A worked search: matching a target density among crystals of space group P-6m2

We want to find, among 13 crystals of space group P-6m2, a crystal with a density of 5.577 g/cm³, allowing 0.200 g/cm³ either way. The density is calculated for one candidate after another with PBEsol in SIESTA 5.4.2. Each candidate's mean atomic mass is known in advance and appears in the table.

\begin{tabular}{lr}
\hline
candidate & mean atomic mass (u) \\
\hline
Al6CoAg & 41 \\
Ag3Au3Sn2 & 144 \\
KZnSb & 75 \\
Al6CoAu & 52 \\
V2TeSe & 77 \\
SrPbP & 109 \\
ScInN2 & 47 \\
Sc2CO & 29 \\
AlGaIn2S6 & 52 \\
Ca3NbAs2C & 54 \\
TaNb2VN4 & 59 \\
Li6SeC & 17 \\
Li2AgSbO4 & 38 \\
\hline
\end{tabular}

Earlier results tell us something helpful about crystals of space group P-6m2: those with a higher mean atomic mass mostly have a higher density. We let this guide the search.

First up is Al6CoAg, for which we obtain 4.332 g/cm³. To bring the value up toward the target, we try TaNb2VN4, with a higher mean atomic mass of 59 u. The result is 9.676 g/cm³. A linear estimate from the last two results suggests a mean atomic mass of about 45 u. Among the crystals still left, ScInN2 is nearest, at 47 u. Its result is 5.523 g/cm³. We are now close enough to the target of 5.577 g/cm³, and this crystal is the one we wanted.